The aim of this search is to find the biaxial strain in the (0001) plane at which the strain normal to the plane of Ta2C (CdI2 type) reaches 0.60 %, within 0.10 %. Each run is a PET-OMat-S calculation in UPET. Runs are available only at the following settings: -2, -1, +1 and +2 %.

Starting at +2 %, the calculation returns -1.25 %. The current result is too low. Since a crystal that is stretched in a plane usually gets thinner across it, the next setting is chosen on the side that corrects this, which is +1 %. It gives -0.63 %. A linear estimate from the last two results places the target near -1.0 %. The next run is therefore at -1 %, the closest setting available, and it gives 0.64 %. This value matches 0.60 % within the tolerance, which ends the search.